At which biaxial strain in the (100) plane does the density of KLiSnN2 (P-4m2) reach 3.759 g/cm³, to within 0.006 g/cm³? Calculations with PBEsol in SIESTA can answer that. Not every setting is open to calculation. Runs can be carried out at -1, -0.5, 0, +0.5 and +1 % only.

The first run, at 0 %, gives 3.699 g/cm³. The result so far is too low, and physics points the way: stretching a crystal usually lowers its density. Moving accordingly to -0.5 % gives 3.727 g/cm³.

Drawing a straight line through the last two results points to roughly -1.07 %. The closest setting on offer, -1 %, yields 3.755 g/cm³. With that, the target of 3.759 g/cm³ is met within the tolerance after three runs.